# A search among films with (100) faces for a target minimum direct gap

The question considered here is which of 12 films with (100) faces reaches a minimum direct gap of 1.56 eV to within 0.10 eV. Calculations in the unnamed plane-wave code with r2SCAN address it, candidate by candidate. Previous calculations have established the mean nearest-neighbour distance of each candidate. The table below presents these values.

```
candidate         crystal structure    film  mean nearest-neighbour distance (Å)
LaClO(100)                   P4/nmm  10.3 Å                                2.578
WO3(100)                     P4/ncc   5.2 Å                                1.754
InTlS2(100)                  I4/mcm   7.7 Å                                2.676
CO2(100)                   P4_12_12   4.0 Å                                1.236
TiWO5(100)                   Pmn2_1   9.5 Å                                1.777
AlAgHg2S4(100)                I-42m   5.8 Å                                2.305
Al2Ga3Sb4As(100)               Imm2   4.3 Å                                2.551
LaAgSO(100)                  P4/nmm   8.2 Å                                2.405
LiInO2(100)                I4_1/amd   8.7 Å                                2.132
Zn5TeSe2S2(100)                Imm2   8.0 Å                                2.365
BaCdPF(100)                  P4/nmm   6.6 Å                                2.555
TaVO5(100)                   Pmn2_1   5.6 Å                                1.758
```

Earlier results for films with (100) faces show that those with a larger mean nearest-neighbour distance mostly have a smaller minimum direct gap. This tendency guides the choice of candidates here. The search begins with Al2Ga3Sb4As(100), for which the calculation gives 1.06 eV. The result is below the target, which points to a crystal with a smaller mean nearest-neighbour distance. For LaAgSO(100), with a mean nearest-neighbour distance of 2.405 Å, the value obtained is 1.58 eV. With this result, the crystal sought has been found, the target of 1.56 eV having been met after two runs.